Solving for the biaxial strain in the (001) plane at which Ti2N (I4_1/amd) reaches a target volume per atom

At which biaxial strain in the (001) plane does the volume per atom of Ti2N (I4_1/amd) come to 13.05 Å³, within 0.02 Å³? We answer this with PET-OMat-S calculations in UPET. Only the following settings can be computed: -0.75, 0, +0.75 and +1.5 %.

The search begins at 0 %. This gives 12.78 Å³. The value so far is too low. We know that stretching a crystal usually gives it more volume. The next setting is therefore +0.75 %. It gives 12.92 Å³. From the last two runs, a straight line gives about +1.45 %. We take +1.5 %, the nearest setting. It returns 13.05 Å³. This matches the target of 13.05 Å³ within the tolerance. The search ends after three runs.